To find the biaxial strain in the (001) plane that gives Ti2TaNi2PdGe3 (Amm2) a volume per atom of 14.43 Å³ within 0.02 Å³, I ran a series of SevenNet-l3i5 calculations with SevenNet. Only a fixed set of settings could be run, namely -1.5, -0.75, 0, +0.75 and +1.5 %.

My first calculation was made at 0 % and gave 14.66 Å³. The last result was too high, and because stretching a crystal usually gives it more volume, the following run used -1.5 %. It returned 14.43 Å³. This falls within the tolerance, and the search was complete.